The aim is to locate the pressure for which the density of KLaO2 (R-3m) comes to 5.34 g/cm³ within 0.02 g/cm³, using LDA in CP2K 2026.2. Keep in mind that the available settings are limited to 0, 2.5, 5 and 7.5 GPa.

Starting at 0 GPa, the calculation yields 4.92 g/cm³.

Because pressure raises the density, a result that is too low points toward 5 GPa. Running that setting gives 5.22 g/cm³.

From a straight line through the last two runs, the target should be met at around 7.0 GPa. The closest setting is 7.5 GPa, and it gives 5.35 g/cm³.

That falls within the tolerance, so no further runs are needed.